# On the share of Ga replaced by B required for a given lattice parameter a of AlGa3In2As6 (Cm)

At which share of Ga replaced by B does the lattice parameter a of AlGa3In2As6 (Cm) come to 13.907 Å, within 0.050 Å? Calculations with optB88-vdW, carried out in SIESTA 5.4.2, are used to answer this. Only the settings 0, 33.3, 66.7 and 100 % are available for the runs.

At 100 %, the first calculation yields 12.804 Å. The first run, at the extreme setting, gave a value that was too low, which leaves only one direction open. The run at 33.3 % comes next and yields 13.405 Å. The result moved toward the target without reaching it, so 0 %, further on, is tried next. The result is 13.879 Å. This is within the tolerance, and the search ends here.